Matching a prescribed ionisation energy within films that contain aluminium

Among 12 films that contain aluminium, one with an ionisation energy of 6.1 eV within 0.1 eV is sought. Candidates are calculated one after another using HSE06@PBE in GPAW 26.7.0. The calculations start from structures that had already been relaxed with r2SCAN.

The table below lists the band gap of each candidate, taken from earlier calculations.

| candidate | crystal structure | film | band gap (eV) |
|---|---|---|---|
| AlBN2(11-20) | R3m | 4.3 Å | 2.46 |
| GaAlP2(11-20) | P3m1 | 3.8 Å | 2.89 |
| AlGaS3(001) | C2/m | 6.8 Å | 3.09 |
| AlN(110) | zinc blende | 15.5 Å | 4.08 |
| AlGaO3(010) | Cc | 11.2 Å | 4.89 |
| Al2GaAsP2(11-20) | P3m1 | 3.9 Å | 2.84 |
| AlGaSbAs(11-20) | P3m1 | 8.4 Å | 1.59 |
| AlAs(110) | zinc blende | 4.0 Å | 2.72 |
| AlIn2As3(100) | I-4m2 | 8.4 Å | 1.65 |
| Al2GaAs2P(010) | Imm2 | 17.8 Å | 1.68 |
| Al3Ga3Sb2As4(010) | Cm | 18.8 Å | 1.17 |
| AlGa2P3(100) | C2 | 11.6 Å | 1.90 |

In earlier work on films that contain aluminium, crystals with a larger band gap were mostly found to have a higher ionisation energy. The search uses this tendency to select candidates. Al2GaAsP2(11-20) is taken first and gives 6.3 eV. Since the result is too high, AlAs(110) is chosen next for its smaller band gap (2.72 eV). Its calculation yields 6.1 eV. AlAs(110) meets the target with 6.1 eV, after two runs.